### Which biaxial strain in the (001) plane gives Ti6CN5 (C2/m) the strain normal to the plane we want?

At which biaxial strain in the (001) plane does the strain normal to the plane of Ti6CN5 (C2/m) reach -0.92 %, within 0.20 %? We answer this with PBE calculations in Quantum ESPRESSO 7.5. Keep in mind that runs exist for -3, -1.5, +1.5 and +3 % only.

Starting at +3 %, we obtain -1.59 %.

We move to +1.5 %, since the value so far is too low and a crystal that is stretched in a plane usually gets thinner across it. This run gives -0.82 %.

This lies within the tolerance of the target, so no further runs are needed.